Tuning the in-plane stress of CaLaSn6 (P4/mmm) through the biaxial strain in the (110) plane

At which biaxial strain in the (110) plane does the in-plane stress of CaLaSn6 (P4/mmm) reach 1.23 GPa, to within 0.20 GPa? Calculations with PBEsol in VASP answer the question. The available runs cover -2, -1, +1 and +2 % and nothing in between.

Starting from -2 %, the calculation gives -2.44 GPa. So far the result is too low, and more stretching needs more tensile stress. That points the search toward +1 %, where the value becomes 1.11 GPa. This result falls inside the tolerance, and the search stops here.